The question is which of 12 films with (100) faces reaches an electron affinity of 1.96 eV, within 0.08 eV. Candidates are calculated one after another using HSE06 in VASP. Relaxation was done separately, with r2SCAN, ahead of these calculations. The candidates, with band gap as known from earlier calculations:

| candidate | crystal structure | film | band gap (eV) |
|---|---|---|---|
| WO3(100) | P4/ncc | 13.1 Å | 2.320 |
| Cd2TeSe(100) | P4/nmm | 4.2 Å | 1.360 |
| GaInSb2(100) | Pmn2_1 | 8.9 Å | 1.256 |
| Sc3InN4(100) | I4/mmm | 4.5 Å | 2.274 |
| SnPbTeSe(100) | P4/nmm | 4.4 Å | 1.615 |
| Sc2O3(100) | C2/m | 22.5 Å | 5.494 |
| Ge(100) | P4_32_12 | 14.8 Å, H-capped | 1.534 |
| AlInP2(100) | Pmn2_1 | 8.0 Å | 2.669 |
| Al2InSbAs2(100) | Imm2 | 10.5 Å | 1.223 |
| Al2CuAsSe2(100) | I-4m2 | 3.9 Å | 1.824 |
| LaCuSeO(100) | P4/nmm | 6.0 Å | 1.855 |
| BaCdPF(100) | P4/nmm | 6.6 Å | 1.471 |

Earlier results for films with (100) faces show that those with a larger band gap mostly have a smaller electron affinity. This guides the choice.

1. Starting with BaCdPF(100): 2.60 eV.
2. Since the value is too high, LaCuSeO(100) is tried next for its larger band gap of 1.855 eV. It gives 2.02 eV.

Found after two runs: this crystal is within the tolerance of the target value.